Which strain along [11-20] under uniaxial stress brings the uniaxial stress of SiGe (P6_3/mmc) to -3.615 GPa within 0.300 GPa? Runs with Tersoff in LAMMPS answer this. We can only run the calculations at -2.4, -1.2, +1.2 and +2.4 %.

Starting at +1.2 % yields 1.730 GPa. The value so far is too high. Since more stretching needs more tensile stress, the next setting is -1.2 %. It gives -1.744 GPa.

From the last two runs, a straight line hits the target at roughly -2.5 %. At -2.4 %, the closest setting, the result is -3.442 GPa. This lies within the tolerance of the target. The search took three runs.